For SiO2 (P6_3/mmc), we vary the strain along [11-20] under uniaxial stress until the transverse strain matches -0.9 % within 0.1 %. All runs use r2SCAN in VASP. The available settings are limited to -2.4, -1.2, +1.2 and +2.4 %.

At -1.2 %, the first calculation yields 0.4 %. We know that a crystal that is stretched in one direction usually shrinks across it. As the present value is too high, the search continues with +1.2 % and obtains -0.4 %.

A linear estimate from the last two runs places the target near +2.7 %. We run the closest available setting, +2.4 %, and obtain -0.8 %. This value is within the tolerance, which ends the search.